### How to screen crystals of space group R3 for a target maximum zone-centre phonon frequency without LO shift

In this example, the question is which of 14 crystals of space group R3 has a maximum zone-centre phonon frequency without LO shift of 568.01 cm⁻¹, within 30.00 cm⁻¹. We calculate the maximum zone-centre phonon frequency without LO shift for one candidate at a time, using PET-OMat-S in UPET. Earlier calculations give the mean nearest-neighbour distance of each candidate, listed in the table below.

```
candidate,mean nearest-neighbour distance (Å)
Si11Ge,2.37
Ni3RuSn4,2.66
TiMn2BiO6,2.03
LaFeBi2O6,2.17
Ta3MoO6,2.10
AlAs2N3,1.91
MgCu2WO6,1.99
Si3Sn3N8,1.82
Co4SiGe3,2.35
Cr2InBiO6,2.08
FeCu3Si4,2.42
Co3Ni3Pd,2.47
Si3Ge3N8,1.77
Si3Pb3N8,1.85
```

For crystals of space group R3, earlier results show a common pattern: when the mean nearest-neighbour distance is larger, the maximum zone-centre phonon frequency without LO shift is mostly lower. Let's use that to pick candidates. The first candidate is Cr2InBiO6, and its maximum zone-centre phonon frequency without LO shift comes out as 606.33 cm⁻¹. Because the result is too high, we choose Ta3MoO6, whose mean nearest-neighbour distance of 2.10 Å is larger. Its result is 591.81 cm⁻¹. This is the crystal we were looking for, so the search is finished.